This search looks for the biaxial strain in the (0001) plane at which the maximum zone-centre phonon frequency without LO shift of Cd5Se2S3 (R3m) equals 285.40 cm⁻¹, with a tolerance of 0.50 cm⁻¹. The calculations are done with PBEsol in the unnamed code. Results can be obtained at -1, 0, +1 and +2 %, but not at intermediate settings.

A first calculation at 0 % yields 289.08 cm⁻¹.

The result lies above the target. To learn which way to move, a second run is made at +1 %. It gives 285.54 cm⁻¹. The target was 285.40 cm⁻¹. This result is within the tolerance, so no further run is needed.